## Worked problem: a target elastic constant C33 among crystals that contain nickel

Sought is a crystal among 12 crystals that contain nickel whose elastic constant C33 lies within 7 GPa of 154 GPa. Calculations use PET-OMat-S in UPET 0.3.1, one candidate after another. From earlier calculations, the candidates have the volumes per atom shown in the table.

```
candidate,structure,volume per atom (Å³)
FeCoNi3Pt3,P-4m2,12.9
HfNiSi2,P4/mmm,14.3
NiAuSn2,R3,20.4
Ni3PtRu4,P4/mmm,12.9
NiAg,P4/mmm,14.1
Ni3PtSiGe,P3m1,12.3
NiIr2Si6,P-3m1,14.9
Co2Ni2PdPt,P3m1,12.7
Ni3Pt3Sn2,P-4m2,15.0
Ga3Fe3Co4Ni2,P-3m1,11.8
Al2Ga2Ni7,P-6m2,12.4
AlNiCu2,R-3m,12.3
```

Since earlier results for crystals that contain nickel mostly pair a larger volume per atom with a lower elastic constant C33, this trend directs the search. The first candidate is Ni3PtRu4, with an elastic constant C33 of 338 GPa. Since the value is too high, the search moves to a larger volume per atom. The choice is NiAuSn2 (20.4 Å³), which gives 158 GPa. The search therefore ends here, after two runs, with the crystal that reaches 154 GPa.